This section finds the pressure at which the lattice parameter a of Ti2SnPb3O9 (P4/mmm) comes to 3.95 Å, within 0.01 Å, using calculations with r2SCAN in VASP 6.6.1. Calculations are available only at 0, 3, 6 and 12 GPa.

Starting at 0 GPa, the result is 4.00 Å. So far the value is too high. It is known that pressure usually shortens the lattice parameters, and this points to 3 GPa as the next setting. The calculation there gives 3.97 Å. The last two runs, joined by a straight line, point to about 5.0 GPa. The nearest setting on offer is 6 GPa. It gives 3.95 Å. The result is within the tolerance, and with that the search is complete after three runs.